Picking out one of the sheets that contain tellurium by its ionisation energy

The question is which of 14 sheets that contain tellurium reaches an ionisation energy of 5.64 eV, give or take 0.07 eV. Each candidate gets its own HSE06@PBE calculation in GPAW. The atomic positions and cells were relaxed with PBE+D3(BJ) first. Let's start from what we have: the band gap of every candidate, known from earlier calculations.

```
candidate	form	band gap (eV)
Bi2SbAsTe5Se	single layer	0.920
Bi5SbTe9	2 layers	0.796
Ga4TeSe2S	2 layers	2.054
Sb2Te3	2 layers	0.837
Bi4Sb2Te9	single layer	1.268
Re3Te2Se2Br	2 layers	1.294
CdMoTeO6	2 layers	4.504
BiSb3Te2Se4	2 layers	0.836
Li2TeO3	single layer	5.287
Bi2Te2S	3 layers	0.694
TeO2	single layer	3.654
As2Te3	2 layers	0.971
BiSbTe3	turned 180°, Te over a deeper Te	0.767
Bi2Te2Se	3 layers	0.606
```

For sheets that contain tellurium, a larger band gap has mostly gone with a higher ionisation energy in earlier results, so that's a useful guide here.

We start with As2Te3, and its ionisation energy comes out at 5.00 eV.

Too low. Next is Ga4TeSe2S, whose band gap is larger at 2.054 eV, and it gives 5.63 eV.

This one meets the target of 5.64 eV within the tolerance, which makes it the crystal we were after.